The search concerns 10 crystals of space group C2/m, of which one with a minimum direct gap of 3.8 eV (within 0.1 eV) is wanted. Each minimum direct gap is calculated separately with PBEsol in SIESTA.

The table below lists the volume per atom of the candidates as known from earlier calculations.

| candidate | volume per atom (Å³) |
|---|---|
| ScInO3 | 12.591 |
| LiN3 | 10.894 |
| Mg4ZnO5 | 9.528 |
| Sn2Pb2Te3Se | 31.480 |
| ScGaO3 | 11.787 |
| CdSiO3 | 10.749 |
| Na2CO3 | 11.455 |
| ScAlO3 | 10.351 |
| HfTi3O8 | 10.830 |
| NaCu3S2 | 15.908 |

The choice is guided by earlier results for crystals of space group C2/m, in which those with a larger volume per atom mostly have a smaller minimum direct gap. A minimum direct gap of 1.6 eV is obtained for the first candidate, CdSiO3. Too low a value is obtained, so the search moves to a smaller volume per atom. For Mg4ZnO5, with 9.528 Å³, the result is 3.8 eV. This crystal is therefore the one sought, and the search is ended.